Task: find which of 9 crystals that contain nitrogen has a band gap of 4.6 eV, within 0.2 eV. The band gap is calculated for one candidate at a time with r2SCAN in VASP. Table of volumes per atom for all candidates, taken from earlier calculations:

```
candidate  structure  volume per atom (Å³)
ScAl7N8           Cm                  10.9
Si3N4          I-43d                   9.6
Mg3MoN4       Pmn2_1                  12.8
Al4SbN3           Pm                  15.3
GdN             I4mm                  15.4
ScAl3N4         Imm2                  10.7
Y3AlN4            Pm                  15.7
Si5CN8            Pm                   9.7
Ga3AlN4           P1                  11.1
```

In earlier results for crystals that contain nitrogen, volumes per atom and band gaps mostly moved in opposite directions: a larger volume per atom, a smaller band gap. This trend guides the selection here.

Ga3AlN4 is calculated first and gives 2.6 eV. Too low. Moving to a smaller volume per atom, Si5CN8 (9.7 Å³) is calculated and yields 2.3 eV. Against the rule of thumb, the result for Si5CN8 increased the distance to the target. Volume per atom does not account for everything, so further candidates are calculated. Since the result is below target, Si3N4 is chosen for its smaller volume per atom of 9.6 Å³. It gives 4.8 eV. This is the crystal that was looked for, and the search ends.